### Search over strain along [100] under uniaxial stress for a target mean nearest-neighbour distance in BaSrZr2O6 (Imm2)

The aim is to find the strain along [100] under uniaxial stress that brings the mean nearest-neighbour distance of BaSrZr2O6 (Imm2) to 2.2028 Å, within 0.0005 Å. We answer this with rSCAN in VASP. The available settings are limited to -2, -1, 0, +1 and +2 %.

A first run at 0 % gives a value of 2.2014 Å. So far the result is too low. From physics, stretching a crystal usually moves its atoms apart. This points to +2 %, and the run gives 2.2048 Å.

From a straight line through the two most recent runs, the target lies at roughly +0.8 %. At +1 %, the closest available setting, we find 2.2029 Å. The result meets the target of 2.2028 Å within the tolerance, so the search stops after three runs.